We look for the pressure at which Ni2Pt2Si3Ge (Pm) has a lattice parameter c of 10.53 Å. A deviation of up to 0.01 Å is accepted. The calculations use PBEsol in VASP. Runs can be carried out at 0, 2.5, 5, 7.5 and 10 GPa and at no other settings.

We begin with a run at 0 GPa. This gives 10.70 Å.
At this point the value is too high. The relevant fact is that pressure usually shortens the lattice parameters. This points to 2.5 GPa as the next setting. The run gives 10.66 Å.
By a linear estimate, the target lies at about 10.6 GPa. We take the nearest available setting, 10 GPa. The result is 10.53 Å.
This value is close enough to 10.53 Å. The search ends after three runs.

The table below lists all runs described above, in the order in which they were made.

```
pressure (GPa)  c (Å)
0               10.70
2.5             10.66
10              10.53
```